Which of the crystals of space group Immm that contain nitrogen has the density of states near the Fermi level we are after?

Among 12 crystals of space group Immm that contain nitrogen, we calculate the density of states near the Fermi level of one candidate at a time with r2SCAN in VASP, looking for one within 0.005 states/eV per atom of 0.404 states/eV per atom. The table below collects the mean nearest-neighbour distance of each candidate, taken from earlier calculations.

| candidate | mean nearest-neighbour distance (Å) |
|---|---|
| Hf3V2N5 | 2.1993 |
| Zr3CN2 | 2.3046 |
| Zr2HfN3 | 2.2581 |
| Zr4NbN5 | 2.2642 |
| ScTi2N3 | 2.1360 |
| Ti3CN2 | 2.1244 |
| ZrTi4N5 | 2.1254 |
| Zr2Hf3N5 | 2.2562 |
| Zr4TiN5 | 2.2404 |
| ZrV4N5 | 2.0421 |
| HfTi4N5 | 2.1283 |
| Hf3AlN2 | 2.2476 |

Among crystals of space group Immm that contain nitrogen, a larger mean nearest-neighbour distance has mostly gone together with a lower density of states near the Fermi level in earlier results. That helps decide which candidate to try.

1. First up is Zr4NbN5, and its density of states near the Fermi level is 0.359 states/eV per atom.
2. That is too low, so the next pick has a smaller mean nearest-neighbour distance: Zr4TiN5, at 2.2404 Å. It gives 0.351 states/eV per atom.
3. The result for Zr4TiN5 moved away from the target, against the rule of thumb, so the mean nearest-neighbour distance is not all that counts. The search goes on. Since the value falls short, we look for a smaller mean nearest-neighbour distance and choose Hf3V2N5, with 2.1993 Å. Its result is 0.342 states/eV per atom.
4. With Hf3V2N5, the value moved away from the target rather than toward it. The mean nearest-neighbour distance is a guide, not the whole answer, so we carry on. Since the value falls short, we look for a smaller mean nearest-neighbour distance and choose HfTi4N5, with 2.1283 Å. Its result is 0.404 states/eV per atom.

This crystal fits the target of 0.404 states/eV per atom, and the search ends here.